A minimum direct gap of 1.972 eV, within 0.060 eV, is targeted for GaSe (P-6m2) by varying the number of layers. All runs were made in GPAW 26.7.0 with HSE06@PBE. Structural relaxation was done separately with PBE+D3(BJ), and the relaxed structures were used as input. It should be kept in mind that calculations are possible at 1, 2, 3 and 4 layers and at no other settings.

A first calculation was made at 1 layer, giving 2.938 eV. A result that is too high at the edge of the range leaves only one direction open. Accordingly, 2 layers was chosen next, giving 2.249 eV.

The last step went the right way but not far enough, so 3 layers is tried next. It gives 1.943 eV. The target of 1.972 eV is thus met within tolerance, and the search stops here.